Using PBE in CP2K, we searched for the biaxial strain in the (11-20) plane that brings the volume per atom of Si3Ge7 (R3m) to 22.983 Å³, with a tolerance of 0.030 Å³. Only the settings -0.5, 0, +0.5 and +1 % were available for runs, and no values between them have been computed.

At 0 %, the first calculation returned 22.809 Å³. The value obtained so far was too low, and since stretching a crystal usually gives it more volume, the search moved to +1 %, which gave 23.179 Å³. The last two runs, joined by a straight line, point to about +0.47 %. At +0.5 %, the nearest setting we could use, the calculation gave 22.993 Å³. This lies within the tolerance, so the search ended here after three runs.